For Si3Ge (P-4m2) I look for the biaxial strain in the (110) plane at which the density comes to 2.937 g/cm³, within 0.007 g/cm³, using PBE calculations in CP2K. I can only run the calculation at 0, +1.2, +2.4 and +3.6 %, so I will restrict the search to these settings.

My first calculation is at 0 %. It gives 3.072 g/cm³.

The value so far is too high. Since stretching a crystal usually lowers its density, I move to +1.2 %, which gives 3.025 g/cm³.

A straight line through the last two runs reaches the target at about +3.4 %. The nearest setting available is +3.6 %, which gives 2.936 g/cm³.

The result lies within the tolerance of the target, so I am done after three runs.

The table below lists all the runs I have just described, in the order in which I made them.

```
strain (%)	density (g/cm³)
0	3.072
1.2	3.025
3.6	2.936
```